This brief searches 10 crystals of space group Cm for a band gap of 2.53 eV within 0.07 eV. Candidates are calculated one by one with GLLB-SC in GPAW. Each structure had first been relaxed with PBEsol. The table gives the known mean atomic mass for every candidate.

| candidate | mean atomic mass (u) |
|---|---|
| ZnCdSe2 | 84 |
| Zn3CdHgTe5 | 115 |
| Al3GaAsP3 | 40 |
| ZnCd3S4 | 66 |
| Cd3TeSeS | 96 |
| Al2In2BAs5 | 67 |
| Cd6SeS5 | 76 |
| SnPBr | 77 |
| AlGa5In2N8 | 45 |
| Al2SiGeO7 | 24 |

For crystals of space group Cm, earlier data link a higher mean atomic mass to a smaller band gap in most cases, and this steers the selection. Candidate one is SnPBr: 0.87 eV. The result falls short, so a lower mean atomic mass is tried: AlGa5In2N8, at 45 u, gives 2.25 eV. A straight line through the last two results puts the target at a mean atomic mass of about 39 u. Of those left, Al3GaAsP3 comes nearest (40 u) and gives 2.51 eV. The result is close enough to the target, and the search among crystals stops here.